The pressure is sought at which the mean nearest-neighbour distance of Na2TaNbO6 (Pmm2) reaches 2.042 Å, within 0.001 Å. This is answered by calculations with PBEsol in VASP. Only the settings 0, 3, 6, 9 and 12 GPa are available for runs.

The first run is made at 0 GPa. It gives 2.063 Å. The present value is too high. The side to search is set by a known relation: pressure usually brings the atoms closer together. Accordingly 6 GPa is used. It yields 2.055 Å. The last step went the right way, but not far enough. So 9 GPa is tried, further on. It gives 2.049 Å. A straight line through the last two results points to about 12.5 GPa. The closest available setting, 12 GPa, gives 2.041 Å. The result is close enough to 2.042 Å, and the search is complete.

All runs described above are listed below in the order in which they were made.

| pressure (GPa) | mean nearest-neighbour distance (Å) |
|---|---|
| 0 | 2.063 |
| 6 | 2.055 |
| 9 | 2.049 |
| 12 | 2.041 |